Among 8 crystals of three elements, one was sought whose band gap came to 2.2 eV, to within 0.2 eV. The candidates were calculated one by one with PBE0, using the unnamed code.

The table below lists the mean atomic mass of the candidates, which was known before the search began.

```json
[
  {"candidate": "Al2GaP3", "structure": "P3m1", "mean atomic mass (u)": 36},
  {"candidate": "CdGeAs2", "structure": "I-42d", "mean atomic mass (u)": 84},
  {"candidate": "Mg3SnO", "structure": "Pm-3m", "mean atomic mass (u)": 42},
  {"candidate": "PbZrO3", "structure": "Amm2", "mean atomic mass (u)": 69},
  {"candidate": "LaAlO3", "structure": "R-3c", "mean atomic mass (u)": 43},
  {"candidate": "H4NF", "structure": "P6_3mc", "mean atomic mass (u)": 6},
  {"candidate": "NH4Br", "structure": "P-43m", "mean atomic mass (u)": 16},
  {"candidate": "BaTiO3", "structure": "Amm2", "mean atomic mass (u)": 47}
]
```

Among crystals of three elements, a higher mean atomic mass had mostly gone with a smaller band gap in earlier results. The choice of candidates followed this trend. The first candidate was NH4Br, whose band gap came out at 6.2 eV. As the value was above the target, BaTiO3 was calculated next, having a higher mean atomic mass, 47 u. It gave 4.6 eV. Too high a value led to PbZrO3, whose mean atomic mass of 69 u was higher. The calculation gave 4.4 eV. This was too high, so a crystal with a higher mean atomic mass was taken next: CdGeAs2, whose mean atomic mass was 84 u. It gave 1.0 eV. At this stage the search was ended, having found no crystal that met the requirement. The guiding rule, applied to the results so far, called for a mean atomic mass between 69 u and 84 u. The untried candidates were examined and none lay within those bounds. CdGeAs2 had given the nearest result, with 1.0 eV.